Calculations with r2SCAN in VASP were used to find the biaxial strain in the (001) plane at which the mean nearest-neighbour distance of Sc2AlN3 (Immm) is 2.1285 Å, within 0.0008 Å. There are no runs outside -0.5, 0, +0.5 and +1 %, so intermediate settings cannot be checked.

At 0 % the result is 2.1309 Å. The last value is too high, and stretching a crystal usually moves its atoms apart. The next setting is therefore -0.5 %, with a result of 2.1269 Å. Between -0.5 % and 0 % there is no other available setting, and the target, 2.1285 Å, lies between their results without either one being within the tolerance. -0.5 % comes closest with 2.1269 Å. Interpolating linearly gives roughly -0.30 % for the target.